# The pressure at which GaBN2 (Pmm2) reaches a target minimum direct gap

At which pressure does the minimum direct gap of GaBN2 (Pmm2) come to 2.82 eV, within 0.01 eV? Calculations with r2SCAN+rVV10 in VASP 6.6.1 are used to answer this. Calculations are available only at the following settings: 0, 1.5, 3 and 4.5 GPa.

Starting at 0 GPa, the result is 2.64 eV. With the first value too low at an end of the available range, all remaining settings lie on one side of it. Next comes 1.5 GPa, at which the result is 2.71 eV. On a straight line through the two latest runs, the target falls at about 3.9 GPa. At 4.5 GPa, the nearest setting, the value is 2.81 eV. This value is acceptable, being within the tolerance, and the search concludes with three runs in all.